Working out the thickness of a hydrogen-capped film with (101) faces needed for a given band gap in C (I4/mmm)

We wanted to find the thickness of a hydrogen-capped film with (101) faces at which C (I4/mmm) had a band gap of 2.816 eV, give or take 0.040 eV. For that we ran HSE06 in VASP 6.6.1. All the crystal structures had been relaxed beforehand with LDA, and those were the structures the calculations used. Only the settings 4.3, 6.5, 8.6 and 10.8 Å are admissible for the calculations.

We started at 10.8 Å and got 2.680 eV. That first run, at the outermost setting, gave a value that was too low. Nothing lay past it, so we went the other way to 8.6 Å, and the result was 2.811 eV. That was within the tolerance, so we stopped there.